### Biaxial strain in the (0001) plane and the mean nearest-neighbour distance of SrGaGeH (P3m1)

Calculations with PBEsol in ABINIT show at which biaxial strain in the (0001) plane the mean nearest-neighbour distance of SrGaGeH (P3m1) comes to 2.1204 Å, within 0.0008 Å. The available settings are 0, +0.5, +1 and +1.5 %. No others can be used.

At 0 %, the first run yields 2.1107 Å. A value that is too low calls for a change of setting. Since stretching a crystal usually moves its atoms apart, the change went toward +0.5 %. This gave 2.1158 Å. The last two runs define a straight line. It meets the target near +0.95 %. The nearest setting we can use is +1 %, which gives 2.1208 Å. This is within the tolerance, and the search ends.